This search runs through 11 crystals that contain cobalt one at a time, calculating the density of states near the Fermi level with PBEsol in VASP, until one gives 0.86 states/eV per atom within 0.03 states/eV per atom.

Earlier calculations give the mean nearest-neighbour distance of each candidate:

| candidate | structure | mean nearest-neighbour distance (Å) |
|---|---|---|
| VCo | CsCl type | 2.4738 |
| Fe4Co5Pd | Cmmm | 2.3971 |
| Co5Ni4Ag | P3m1 | 2.4316 |
| LaCo2C2 | I4/mmm | 2.1242 |
| CoW6Mo | P-6m2 | 2.7052 |
| CoNiCu | C2 | 2.4404 |
| MnCoAs4 | P2/m | 2.3564 |
| CoNiRu2 | P3m1 | 2.4885 |
| TiCo3Cu4 | P3m1 | 2.4761 |
| Fe2Co4AgSi | R-3m | 2.3552 |
| TiCo4Ir2W | Amm2 | 2.5224 |

The search is guided by earlier results for crystals that contain cobalt, in which a larger mean nearest-neighbour distance mostly came with a higher density of states near the Fermi level.

The search starts with VCo, which gives 1.09 states/eV per atom.

This is too high, so the next candidate has a smaller mean nearest-neighbour distance: MnCoAs4, with 2.3564 Å. It gives 0.42 states/eV per atom.

The last two results define a straight line that reaches the target at a mean nearest-neighbour distance of about 2.4335 Å. The next candidate, Co5Ni4Ag (2.4316 Å), gives 1.04 states/eV per atom.

Linear estimate from the last two results: a mean nearest-neighbour distance of about 2.4098 Å. The closest remaining candidate is Fe4Co5Pd, at 2.3971 Å. Result: 0.96 states/eV per atom.

Outcome: no crystal found. Taken together, the results and the search rule put the expected mean nearest-neighbour distance between 2.3564 Å and 2.3971 Å. None of the candidates not yet computed falls in this interval. Closest value obtained: 0.96 states/eV per atom, for Fe4Co5Pd.